Out of 9 sheets that contain platinum, we look for one with an ionisation energy of 5.18 eV, within 0.06 eV, and compute the ionisation energy one candidate at a time with LDA in SIESTA.

Earlier calculations already give the band gap of each candidate, so we list them here.

| candidate | form | band gap (eV) |
|---|---|---|
| PtO2 | single layer | 1.7 |
| PtSeS | 2 layers | 0.4 |
| PtS2 | single layer | 1.8 |
| ZrPtSnSe6 | single layer | 0.6 |
| PtSn2S6 | single layer | 1.4 |
| PtSnSe2S2 | single layer | 1.1 |
| PtSnS4 | 3 layers | 0.7 |
| PdPtS4 | single layer | 1.1 |
| PtSe2 | parallel, Se over a deeper Se | 0.2 |

Earlier results for sheets that contain platinum show that those with a larger band gap mostly have a higher ionisation energy. We use that to pick which candidate to try. Our first calculation, for PtSnS4, gives an ionisation energy of 5.92 eV. Since we're above the target, we try PtSe2, with its smaller band gap of 0.2 eV. It gives 5.15 eV. Here we find it: this is the crystal we are after.